This page records a search for the pressure that gives CaMg2Sb2 (P-3m1) a mean nearest-neighbour distance of 2.896 Å, within 0.008 Å. All runs were made with PET-OMAD-S in UPET 0.3.1. Runs may be carried out at 0, 2, 4, 6 and 8 GPa, and at no other settings.

At 0 GPa, a value of 2.914 Å is found in the first run. Because pressure usually brings the atoms closer together, a value that is too high indicates on which side the next setting should lie. The setting 4 GPa was taken and yielded 2.843 Å. The target lies between the results at 0 GPa and 4 GPa, so 2 GPa is tried next. It gives 2.875 Å. The target of 2.896 Å could not be met within the tolerance. It lies between the results for 0 GPa and 2 GPa, two neighbouring settings, of which 0 GPa comes closer with 2.914 Å. Interpolating linearly between the two results, 2.896 Å is reached at about 0.9 GPa.